Let's find which pressure brings the maximum zone-centre phonon frequency without LO shift of PdTe2 (Pa-3) to 162 cm⁻¹, within 1 cm⁻¹. The calculations use MACE-MPA-0 in MACE. Runs exist for 0, 1, 2, 3 and 4 GPa. Those are the only settings we can pick from.

At 0 GPa, the first calculation comes out at 136 cm⁻¹. So the opening run was at the edge of the range, and it gave too low a value. There is no room to go further out, which means every remaining candidate is on one side. We take 2 GPa next and get 149 cm⁻¹. If we draw a straight line through the last two runs, it reaches the target at about 4.0 GPa. The nearest setting we can use is 4 GPa, and that gives 163 cm⁻¹. This is close enough to the target of 162 cm⁻¹, and we can stop.